The biaxial strain in the (001) plane at which the band gap of SiGe3O8 (P2) reaches 2.517 eV, within 0.010 eV, is sought by calculations with PBE in CP2K. Before these calculations, the structures were relaxed with r2SCAN. Runs are possible only at the following settings: -1, -0.5, 0, +0.5 and +1 %.

A first run is made at -0.5 % and gives 2.592 eV. The value lies above the target. To establish the direction, a further run is made at 0 %, which gives 2.524 eV. With this, 2.517 eV is reached within the tolerance, and no further setting is tried.